**Identification among crystals that contain zinc of a crystal with a given Debye temperature**

From a set of 12 crystals that contain zinc, a crystal with a Debye temperature of 299 K (tolerance 10 K) is sought. The calculations are carried out with MACE-MPA-0 in MACE, for one candidate at a time.

The mean atomic mass of each candidate is already known and is listed below.

| candidate | structure | mean atomic mass (u) |
|---|---|---|
| Mg2Zn3CdO6 | Cm | 37.76 |
| Zn6Te5Se | P31m | 92.44 |
| ZnP2 | Pna2_1 | 42.44 |
| Mg4ZnS5 | C2/m | 32.29 |
| Mg3ZnO4 | R-3m | 25.29 |
| CaZnO2 | C2/m | 34.36 |
| Mg5ZnTeSe3S2 | Pm | 51.29 |
| Zn3CoF8 | C2/m | 33.92 |
| Zn6CdTe5Se2 | R3m | 92.90 |
| Zn5CdSeS5 | P3m1 | 56.55 |
| Zn2BeHgTe4 | Pm | 106.35 |
| ZnTeO4 | P2/c | 42.83 |

For crystals that contain zinc, previous results show a tendency for the Debye temperature to be lower where the mean atomic mass is higher. This is used to guide the search.

The search begins with Mg3ZnO4, for which the calculated Debye temperature is 710 K. Too high, so Zn2BeHgTe4 is tried next, with a higher mean atomic mass of 106.35 u. Its result is 199 K. A straight line through the last two results puts the target at a mean atomic mass of about 90.49 u. Among the remaining candidates, Zn6Te5Se comes nearest, with 92.44 u, and it gives 217 K. The straight line defined by the last two results meets the target at a mean atomic mass of approximately 29.07 u. The next calculation is therefore for Mg4ZnS5, whose mean atomic mass of 32.29 u is the closest available, and it gives 490 K. That is too high, so the next candidate has a higher mean atomic mass: Zn5CdSeS5, at 56.55 u. It gives 298 K. The result is within the tolerance, and the search ends with this crystal.